**Tuning the volume per atom of CdS (wurtzite) by share of S replaced by Te**

We want the share of S replaced by Te at which CdS (wurtzite) has a volume per atom of 29.216 Å³, to within 0.500 Å³. The runs below use PBEsol in VASP 6.6.1. Keep in mind that the calculations are available at 0, 33.3, 50, 83.3 and 100 % and at no other settings.

At 100 %, the result is 34.232 Å³. Starting from an extreme setting, the first result was too high. Settings on that side are exhausted by definition, so we move inward to 83.3 %. The result there is 32.457 Å³. A straight line through the last two runs reaches the target at about 53 %. The nearest available setting is 50 %, which gives 29.144 Å³. That result is close enough to the target, and the search ends.